Using UPET 0.3.1 with PET-MAD-S 1.6, we looked for the strain along [110] under uniaxial stress at which GaBAs2 (P-4m2) attains a mean nearest-neighbour distance of 2.203 Å, accepting results within 0.001 Å. Runs are available at -3.6, -2.4, -1.2 and 0 % and at no other settings.

The first run, at 0 %, gives 2.215 Å. The value so far is too high. Since stretching a crystal usually moves its atoms apart, the next run moved to -2.4 %, which gave 2.207 Å. From a straight line through the last pair of results, the target should be reached near -3.6 %. The nearest setting available to us is -3.6 %, and it yields 2.203 Å. At -3.6 % we obtain 2.203 Å, close enough to 2.203 Å, and the search ends after three runs.